The aim is to find, among 11 crystals that contain platinum, one with a density of states near the Fermi level of 0.36 states/eV per atom, within a tolerance of 0.03 states/eV per atom. The calculations use revPBE in Elk 10.4.9 and are done one candidate at a time. The structures used here are not relaxed with the same method. They were relaxed earlier with PBEsol. Each candidate's mean atomic mass is known in advance and appears in the table below.

| candidate | mean atomic mass (u) |
|---|---|
| AuPt (CsCl type) | 196 |
| Al2Pt (antifluorite) | 83 |
| NiPtGe2 (Pmc2_1) | 100 |
| PtSb (NiAs type) | 158 |
| PtSn (NiAs type) | 157 |
| PtGe (NiAs type) | 134 |
| AuPt (R-3m) | 196 |
| NiPt (P4/mmm) | 127 |
| AuPt3 (Cu3Au type) | 196 |
| AuPt (WC type) | 196 |
| PtSi (Pnma) | 112 |

For crystals that contain platinum, earlier results suggest that a higher mean atomic mass usually comes with a higher density of states near the Fermi level, and the search follows this. Starting with AuPt (WC type), we obtain 0.50 states/eV per atom. The value is too high, which points to a lower mean atomic mass. The next choice, PtSb at 158 u, yields 0.45 states/eV per atom. A straight line through the last two results puts the target at a mean atomic mass of about 90 u. Of the remaining candidates, Al2Pt comes nearest (83 u), and it gives 0.39 states/eV per atom. This is the crystal we were looking for, and the search ends here.